# Finding the strain along a shortest lattice vector under uniaxial stress that gives WMoS4 (single layer) a chosen band gap

For WMoS4 (single layer), we search for the strain along a shortest lattice vector under uniaxial stress that gives a band gap of 2.354 eV, within 0.009 eV, using HSE06@PBE as implemented in GPAW 26.7.0. The structures come from a prior relaxation with PBEsol. We compute this quantity only at 0, +0.8, +1.6 and +3.2 %.

Starting at +1.6 %, we obtain a value of 2.320 eV.

Being too low, this result needs a second run to indicate the direction. At +0.8 %, we obtain 2.359 eV. The value at +0.8 %, 2.359 eV, satisfies the target, so we stop after two runs.